The task is to find, among 12 crystals with the cubic perovskite structure that contain oxygen, a crystal whose elastic constant C11 is 314 GPa, within 5 GPa. Each candidate is calculated in turn with MACE-MPA-0 as implemented in MACE. Earlier calculations provide the formation energy for every candidate. These values are collected below.

| candidate | formation energy (eV/atom) |
|---|---|
| BaTiO3 | -3.219 |
| PbTiO3 | -2.434 |
| SrZrO3 | -3.351 |
| BaRuO3 | -1.860 |
| YBO3 | -2.402 |
| GeSiO3 | -1.816 |
| YAlO3 | -3.341 |
| SrHfO3 | -3.523 |
| CaTiO3 | -3.231 |
| YGaO3 | -2.581 |
| SiPbO3 | -1.877 |
| SrSiO3 | -2.873 |

The choice of the next candidate follows a tendency seen in earlier results for crystals with the cubic perovskite structure that contain oxygen, where a higher formation energy mostly goes with a lower elastic constant C11.

The first candidate is BaTiO3, with an elastic constant C11 of 285 GPa.

Since the result is too low, the next candidate should have a lower formation energy. We choose SrZrO3, with -3.351 eV/atom, and obtain 316 GPa.

No further crystals need to be examined, since this one meets the target within the tolerance.